Here the question is which of 11 crystals of space group I4_1/amd gives an elastic constant C13 of 133.1 GPa. A deviation of 5.0 GPa is allowed. The elastic constant C13 is calculated candidate by candidate, using PET-OMat-S in UPET.

Earlier calculations give the volume per atom of each candidate. The table lists them.

```
candidate,volume per atom (Å³)
YScN2,13.18
MnB,8.31
HfZnN2,11.60
HfCdN2,12.91
HfNiN2,10.56
BaLi4N2,15.20
ScZn2,17.29
MoB,10.38
NiPd,13.19
TaVC2,10.27
LiBiTe2,30.16
```

Earlier results for crystals of space group I4_1/amd show a trend. Those with a larger volume per atom mostly have a lower elastic constant C13. This guides the choice. The first calculation is for HfCdN2. It gives an elastic constant C13 of 119.5 GPa. This lies below the target. A smaller volume per atom should help. HfZnN2 is taken next, with a volume per atom of 11.60 Å³. The result is 136.5 GPa. The value lies within the tolerance. The crystal we wanted has been found.